### Finding the pressure that gives AlN (wurtzite) a chosen band gap

Which pressure gives AlN (wurtzite) a band gap of 5.932 eV within 0.010 eV? Runs with G0W0@PBE in ABINIT answer this. Structures were relaxed beforehand with PBEsol. Of all settings, only 0, 1.5, 3, 4.5 and 6 GPa can be used for runs.

At 0 GPa: 5.651 eV. 3 GPa is tried next, as the first run, made at the outermost setting, came out too low and left settings on one side only. Result: 5.792 eV. A straight line through the last two runs reaches the target at about 6.0 GPa. The nearest available setting, 6 GPa, gives 5.926 eV. The search is complete after three runs, as this result lies within tolerance.